The target is a strain normal to the plane of −0.765 % for BaTiO3 (P4mm), with a tolerance of 0.100 %. The biaxial strain in the (110) plane is varied, and each setting is calculated with r2SCAN in the unnamed plane-wave code. Only the values -2.4, -1.2, +1.2 and +2.4 % can be sampled in the calculations.

At +2.4 %, the first run gives −1.086 %. The value so far is too low. We know that a crystal that is stretched in a plane usually gets thinner across it. The next run therefore used +1.2 %. It gave −0.553 %. The results for +1.2 % and +2.4 % lie on either side of the target of −0.765 %. These settings are neighbours. Neither is within the tolerance, so no setting fits. The nearest result is −0.553 %, from +1.2 %. Between the two, a straight line reaches the target at about +1.7 %.